Target maximum zone-centre phonon frequency without LO shift: 294.6 cm⁻¹, within 5.0 cm⁻¹. Candidates: 11 crystals with the half-Heusler structure. Calculated one by one, LDA, GPAW.

Each candidate's mean atomic mass is already available. Here it is.

| candidate | mean atomic mass (u) |
|---|---|
| LuPdSb | 134 |
| LiZnP | 34 |
| NbRuSb | 105 |
| LiMgBi | 80 |
| MgCuSb | 70 |
| TiNiGe | 60 |
| HfPdPb | 164 |
| HfPtSn | 164 |
| MgAuSb | 114 |
| LiAgTe | 81 |
| ScRhSe | 76 |

Earlier results on crystals with the half-Heusler structure: as the mean atomic mass rises, the maximum zone-centre phonon frequency without LO shift mostly falls. A higher mean atomic mass usually means a lower maximum zone-centre phonon frequency without LO shift. This guides which candidate to try.

1. Run 1 is MgAuSb. Its maximum zone-centre phonon frequency without LO shift comes out at 202.6 cm⁻¹.
2. Under target, so lower mean atomic mass next. Candidate TiNiGe, mean atomic mass 60 u. Result: 297.5 cm⁻¹.

This is the one. We stop here.